The aim is to find, among 10 crystals that contain zinc, one with a density of 7.295 g/cm³, within a tolerance of 0.100 g/cm³. The calculations use SevenNet-0 in SevenNet 0.13.0 and are done one candidate at a time.

The following table lists the known mean atomic mass of each candidate.

| candidate | mean atomic mass (u) |
|---|---|
| ZnS (zinc blende) | 48.7 |
| Zn6Hg2SeS7 (P3m1) | 68.6 |
| Mg2Zn5CdO8 (R3m) | 38.5 |
| ZrZn2 (cubic Laves) | 74.0 |
| Zn2PHS5 (P-1) | 35.9 |
| Zn3Ga2GeO8 (Cm) | 38.3 |
| ZnCuO2 (F-43m) | 40.2 |
| Zn4CdO5 (I-4m2) | 45.4 |
| Gd2Zn17 (R-3m) | 75.1 |
| Zn6Te5Se (C2/m) | 92.4 |

The choice is guided by what earlier results show for crystals that contain zinc: where the mean atomic mass is higher, the density is mostly higher as well.

The search begins with Gd2Zn17, and the result is 7.658 g/cm³.

The result lies above the target, so the search moves to a lower mean atomic mass. Zn6Hg2SeS7, at 68.6 u, gives 5.122 g/cm³.

From a linear estimate based on the last two results, the target should lie at a mean atomic mass of roughly 74.2 u. We take ZrZn2, whose mean atomic mass of 74.0 u is nearest, and get 7.234 g/cm³.

So this is the crystal that was looked for, and no further candidates need to be checked.